Sought is a crystal among 11 crystals of space group P4mm that contain oxygen whose volume per atom is 12.549 Å³ (within 0.200 Å³). Candidates are calculated one after the other with r2SCAN, using VASP 6.6.1. The table below gives the known mean atomic mass of every candidate.

| candidate | mean atomic mass (u) |
|---|---|
| NaTiO3 | 23.77 |
| MgZn2CdO4 | 41.43 |
| Ti2GePbO6 | 47.16 |
| WMoO6 | 46.97 |
| BaSrTi2O6 | 41.67 |
| SrNbNO2 | 45.31 |
| CaZrPb2O6 | 64.17 |
| AgBiO2 | 87.21 |
| LaScCu2Te2O2 | 74.77 |
| Sr2Cu2SeOF2 | 54.41 |
| LaInCu2Te2O2 | 83.50 |

Earlier results for crystals of space group P4mm that contain oxygen show that those with a higher mean atomic mass mostly have a larger volume per atom. This was used to guide the choice of candidates.

For CaZrPb2O6, the first candidate, a volume per atom of 14.911 Å³ is calculated.

The value lies above the target, and a candidate with a lower mean atomic mass is taken: BaSrTi2O6 (41.67 u), which gives 12.521 Å³.

The search is complete at this point. The crystal sought is this one, found after two runs.